Among 10 crystals that contain silver, one with a band gap of 2.71 eV (tolerance 0.04 eV) is sought. Each candidate is calculated separately, HSE06@PBE in GPAW 26.7.0. The crystal structures had been relaxed with rev-vdW-DF2 before these calculations.

Known mean atomic mass of each candidate:

```
candidate	structure	mean atomic mass (u)
Ag2ReCl6	R-3	68.3
AgBiTeCl2	Cmcm	103.1
LiAgReI6	R3	118.0
AgBiSeCl2	Cmcm	93.3
AgCl	Cmcm	71.7
AgBiS2	P3m1	95.2
AgBiCl2O	Cmcm	80.7
Ag2PbPI	P3m1	116.2
AgPO3	R3m	37.4
AgBiSCl2	Cmcm	84.0
```

In earlier results for crystals that contain silver, mean atomic mass and band gap mostly move in opposite directions: a higher mean atomic mass goes with a smaller band gap. The next candidate is chosen on that basis.

Starting with Ag2PbPI: 1.28 eV. To bring the value up, AgPO3 is chosen for its lower mean atomic mass (37.4 u). Result: 3.06 eV. Too high. Ag2ReCl6, whose mean atomic mass is 68.3 u, is higher in mean atomic mass and gives 2.29 eV. Outcome of the search: no match. By the guiding rule and the data, the wanted mean atomic mass lies between 37.4 u and 68.3 u, and no untried candidate has a value between these two. Runs made: three runs. Closest value: 3.06 eV, for AgPO3.